My aim was to find a crystal among 10 crystals that contain selenium with a band gap of 1.34 eV, allowing a deviation of 0.07 eV. Each candidate was calculated separately with HSE03 in the unnamed plane-wave code. The atomic positions and cell shapes come from a relaxation that I had done before with PBE. The table below lists the mean atomic mass of each candidate, which was already known.

| candidate | structure | mean atomic mass (u) |
|---|---|---|
| ZnBe3TeSe2S | Cm | 51.25 |
| Ba4ZnCd3Se4O4 | Pm | 83.24 |
| Ba4Zn3CdSe4O4 | Pm | 77.36 |
| Hg6TeSe4S | P3m1 | 139.92 |
| PdSe2 | Pa-3 | 88.12 |
| Cd6TeSe4S | P3m1 | 95.83 |
| BaCdSeO | Pm | 86.18 |
| BaZnSeO | Pm | 74.42 |
| CdCu2GeSe4 | I-42m | 78.50 |
| CdAg2GeSe4 | I-42m | 89.58 |

I chose the next candidate based on earlier results for crystals that contain selenium, where a higher mean atomic mass usually comes with a smaller band gap. I began the search with Hg6TeSe4S and obtained 0.00 eV. To bring the result up, I went to Cd6TeSe4S, which has a lower mean atomic mass (95.83 u). Its result was 0.60 eV. Since the result was below the target, I moved to a lower mean atomic mass and tried BaZnSeO (74.42 u), which gave 1.73 eV. A linear estimate from the last two results pointed to a mean atomic mass of about 81.81 u. I picked Ba4ZnCd3Se4O4, with 83.24 u, as the closest remaining crystal and obtained 1.29 eV. That meets the target of 1.34 eV within the tolerance, so this is the crystal I wanted, found after four runs.